This search asks which of 15 crystals of space group P4/mmm that contain molybdenum has a density of 8.241 g/cm³ to within 0.400 g/cm³. Candidates are calculated one by one with LDA, using VASP 6.6.1. For guidance, the table below gives the known mean atomic mass of each candidate.

```
candidate	mean atomic mass (u)
Cr5Mo3	68.48
W3MoO12	52.47
MoTe2O9	41.26
WMoO6	46.97
Ta5Mo3	149.07
AgMo	101.91
NbAlMo2	77.95
TiAl6Mo	38.21
Ru2WMo	120.48
TaMoC2	75.23
WMoS6	59.02
RuMo	98.51
WMoSe6	94.20
Pt2WMo	167.49
Li5MoP2N	22.96
```

The choice is guided by a trend seen in earlier results for crystals of space group P4/mmm that contain molybdenum: a higher mean atomic mass mostly means a higher density. Our first choice is AgMo, with a result of 11.006 g/cm³. Too high, so we pick a lower mean atomic mass. For NbAlMo2, with 77.95 u, we get 8.344 g/cm³. This is the crystal we were after, which ends the search after two runs.